**Finding the pressure that gives IrO2 (rutile) its wanted mean nearest-neighbour distance**

We ask at which pressure the mean nearest-neighbour distance of IrO2 (rutile) reaches 1.925 Å, within 0.001 Å, and answer this with calculations using LDA in SIESTA 5.4.2. Runs are available at 0, 1.5, 3 and 6 GPa and at no other settings.

Starting at 6 GPa, we find 1.919 Å.

The value so far is too low. Since pressure usually brings the atoms closer together, the search moves to 3 GPa, which gives 1.926 Å.

This is within the tolerance of the target value, so the search ends.